The target is an elastic constant C33 of 147.9 GPa, within 7.0 GPa, among 15 crystals that contain magnesium. Calculations with MACE-MPA-0 in MACE 0.3.16 were done for one candidate at a time.

Earlier calculations give the formation energy for every candidate, as shown in the following table.

| candidate | formation energy (eV/atom) |
|---|---|
| Mg2HfSnO6 (R3) | −2.76 |
| Mg5TeS4 (R-3m) | −1.26 |
| MgZn4SeS4 (R3m) | −0.90 |
| Mg2PbS3 (P-3m1) | −1.08 |
| MgZn4O5 (I-4m2) | −1.81 |
| MgAg2C2O6 (R-3) | −1.46 |
| MgTeO (R3) | −1.36 |
| MgS (wurtzite) | −1.43 |
| MgZn3O4 (P4/mmm) | −1.78 |
| Mg2Zn5O7 (R3m) | −1.91 |
| Cs2Mg3SeN2 (P6/mmm) | −0.23 |
| MgPbS2 (P3m1) | −0.86 |
| Mg2InCuS4 (I-42m) | −0.95 |
| Mg8Hg4TeSe4S7 (P3m1) | −0.92 |
| MgCuO2 (P3m1) | −1.66 |

Previous results indicate that, for crystals that contain magnesium, those with a higher formation energy tend to have a lower elastic constant C33. I used this to select the candidates.

The first candidate is Mg2Zn5O7, and its elastic constant C33 comes out as 214.5 GPa. The value is above the target, so the next candidate has a higher formation energy. This is MgTeO (−1.36 eV/atom), which gives 60.3 GPa. Based on a straight line through the last two results, the formation energy needed is about −1.67 eV/atom. The closest remaining candidate is MgCuO2 (−1.66 eV/atom), giving 148.6 GPa. The result is within the tolerance of the target, which means this is the crystal being looked for. The search took three runs.